For Al2Cu (I4/mmm), the pressure giving a lattice parameter c of 10.5404 Å (within 0.0200 Å) is determined by SevenNet-l3i5 calculations in SevenNet 0.13.0. Results can be obtained for 0, 3, 6 and 9 GPa, but not for intermediate or other settings.

We start at 0 GPa and obtain 10.8256 Å. The result so far is too high. The search continues on the side indicated by the fact that pressure usually shortens the lattice parameters, with 6 GPa giving 10.5520 Å. The result meets the target of 10.5404 Å within tolerance, so the search stops here, after two runs.